Finding the biaxial strain in the (0001) plane that gives GaCuO2 (P6_3/mmc) a target band gap

This section searches for the biaxial strain in the (0001) plane at which GaCuO2 (P6_3/mmc) has a band gap of 2.20 eV, within 0.01 eV. The runs use HSEsol in the unnamed code. These calculations start from structures that had already been relaxed with PBEsol. The data set covers 0, +1, +2 and +3 % and no intermediate settings.

Starting at 0 % gives a value of 2.39 eV. With the first run at an extreme setting and a result above the target, there is no room to go further out. The search continues with +2 % and obtains 2.27 eV. A straight line through the last two runs reaches the target at about +3.2 %. The nearest available setting is +3 %, which gives 2.20 eV. This is within the tolerance, so the search ends here.